Search among crystals of space group Imm2 for a target density

Target: a density of 4.9 g/cm³, within 0.1 g/cm³. Candidates: 12 crystals of space group Imm2. Each is calculated with Tersoff in LAMMPS, one at a time.

We already have the mean atomic mass for every candidate, as follows.

| candidate | mean atomic mass (u) |
|---|---|
| Si2Ge | 42.9 |
| Si9Ge | 32.5 |
| SiC3 | 16.0 |
| Si9C | 26.5 |
| Si3Ge2 | 45.9 |
| SiGe2 | 57.8 |
| SiGe3 | 61.5 |
| Si7Ge3 | 41.4 |
| Si9Ge5 | 44.0 |
| SiGe9 | 68.2 |
| SiGe5 | 65.2 |
| Si5Ge | 35.5 |

The choice is guided by earlier results for crystals of space group Imm2. In these, the density is mostly higher where the mean atomic mass is higher.

The search begins with SiC3. The calculated density is 3.2 g/cm³.

The value is below the target, so we pick a higher mean atomic mass. Si3Ge2 has 45.9 u and gives 3.6 g/cm³.

To bring the value up, a crystal with a higher mean atomic mass is chosen. This is SiGe9 (68.2 u), which gives 5.1 g/cm³.

The linear estimate for the mean atomic mass is about 65.2 u. SiGe5 comes closest among the remaining candidates, at 65.2 u. Result: 4.9 g/cm³.

This crystal matches the target. No further candidates are needed.